For ScAlN2 (R-3m), we want to find the biaxial strain in the (10-10) plane at which the minimum direct gap comes to 1.40 eV, within 0.01 eV. We answer this with calculations using PBE in VASP. It helps to know from the start that runs are possible only at 0, +1.2, +2.4 and +3.6 % and at no setting in between.

The search starts at 0 %, where the result is 1.54 eV. With +2.4 %, the next run gives 1.40 eV. We chose this setting because the first run, made at one end of the range, gave a value that was too high, which leaves only the settings on one side. This is close enough to the target of 1.40 eV, so the search ends after two runs.